Target: a band gap of 6.97 eV for Li2O (antifluorite), within 0.01 eV. The setting varied is pressure, and each run uses HSE06@PBE in GPAW. Structures come from an earlier relaxation with r2SCAN. No settings other than 0, 4, 8, 12 and 16 GPa are available for calculation.

The first run, at 0 GPa, gives 6.68 eV. An extreme setting was tried first and gave too low a value. The remaining options all lie on one side, so 4 GPa comes next: 6.77 eV. A straight line through the last two runs reaches the target at about 12.9 GPa. The nearest available setting is 12 GPa, which gives 6.91 eV. Drawing a straight line through the last two results gives about 15.4 GPa, so the next run is at 16 GPa, the nearest setting. It gives 6.97 eV. The result is close enough to the target, and no further runs are needed.